**Locating a chosen bulk modulus among crystals that contain yttrium**

The task is to find, among 13 crystals that contain yttrium, one whose bulk modulus is 86.98 GPa within 5.00 GPa. Candidates are calculated one by one with PET-MAD-S 1.6+D3(BJ), using UPET.

Earlier calculations give the volume per atom of each candidate, as listed in the following table.

```
candidate  structure  volume per atom (Å³)
YSc2N3          Immm                  12.3
YSc2InN4        Cmme                  12.4
YSbI6             R3                  41.7
KYS2            R-3m                  25.4
YScN2         P4/nmm                  13.0
YSc2InN4        Cccm                  12.4
YAlGaN3         P3m1                  10.6
YSc2Al3N6       P2/m                  10.8
YSc2F9         P-3m1                  17.6
Y2ScInN4       I-4m2                  13.3
Y2Sc2InN5       C2/m                  12.8
YIn2N3         P-3m1                  13.0
Li2LuYF8         I-4                  11.5
```

For crystals that contain yttrium, earlier results link a larger volume per atom to a lower bulk modulus in most cases. The choice of the next candidate follows this rule. We begin with Y2ScInN4, which gives 178.50 GPa. Since the value exceeds the target, the search moves to KYS2, whose volume per atom of 25.4 Å³ is larger. Its result is 48.29 GPa. Being too low, the value points to a smaller volume per atom. Accordingly, YSc2F9 (17.6 Å³) is calculated next, giving 89.61 GPa. Since this falls within the tolerance, the search is complete and this crystal is the answer.